Calculations with PBE in VASP 6.6.1 were run one candidate at a time to find which of 10 crystals that contain sulfur gives a density of 4.83 g/cm³ within 0.10 g/cm³.

For all candidates, the mean atomic mass was available beforehand, as listed below.

```
candidate         structure  mean atomic mass (u)
Cd4SeS3              P6_3mc                  78.1
ZrInS3     cubic perovskite                  60.4
Mg4CdS3               Im-3m                  38.2
Be3CdS2              P6/mmm                  33.9
Sc5S                  P-3m1                  42.8
LaAgS2                 R-3m                  77.7
MgPtS3                 P4mm                  63.1
Mg2S3                  R-3m                  29.0
Li3HS                 Pm-3m                  10.8
BaS               CsCl type                  84.7
```

The choice was guided by earlier results for crystals that contain sulfur, among which a higher mean atomic mass mostly went with a higher density.

The search started with Mg2S3, which gave 2.46 g/cm³. Since the value fell short of the target, Cd4SeS3 was chosen for its higher mean atomic mass of 78.1 u. The result was 4.80 g/cm³. The result met the target of 4.83 g/cm³ within the tolerance, so this was the crystal being sought.